We search 10 crystals that contain aluminium for an effective electron mass of 0.310 mₑ, within 0.010 mₑ, calculating one candidate after another with vdW-DF-cx in SIESTA 5.4.2. Here is the minimum direct gap of each candidate, as found in earlier calculations.

\begin{tabular}{lrr}
\hline
candidate & structure & minimum direct gap (eV) \\
\hline
GaAlAs2 & Cm & 0.9 \\
InAlSb2 & P-4m2 & 0.4 \\
KAl2TlH8 & Cmmm & 2.6 \\
Y2ScAlN4 & Cmmm & 0.4 \\
Al3SbAs2 & P3m1 & 0.7 \\
GaAlSb2 & Cm & 0.4 \\
GaAlP2 & Cm & 1.7 \\
La2AlInO6 & R-3 & 4.1 \\
GaAlN2 & Cm & 2.9 \\
ScAlIn2N4 & Cmmm & 0.9 \\
\hline
\end{tabular}

The choice follows a trend seen for crystals that contain aluminium. Earlier results show that a larger minimum direct gap mostly comes with a larger effective electron mass.

1. The first candidate is Y2ScAlN4, and its effective electron mass comes out as 0.198 mₑ.
2. Below the target, so a larger minimum direct gap is next: GaAlAs2 with 0.9 eV. Result: 0.071 mₑ.
3. GaAlAs2 broke the pattern and moved away from the target. Minimum direct gap is only a guide, and we continue the search. Since that is too low, we choose KAl2TlH8, with a larger minimum direct gap of 2.6 eV, and obtain 0.344 mₑ.
4. Too high, which points to a smaller minimum direct gap. GaAlP2, at 1.7 eV, gives 0.303 mₑ.

That is close enough to 0.310 mₑ. This crystal is the answer, and the search took four runs.